Calculations with r2SCAN in the unnamed code were used to find at which pressure the maximum zone-centre phonon frequency without LO shift of B2AsN (P-4m2) came to 867 cm⁻¹, within 1 cm⁻¹. The runs were restricted to the following settings: 0, 2, 4 and 8 GPa.

Starting at 0 GPa, the calculation returned 862 cm⁻¹. The first run, at an extreme setting, had fallen short of the target. With only one direction open, 2 GPa came next. Its result was 867 cm⁻¹. This met the tolerance, and the search stopped after two runs.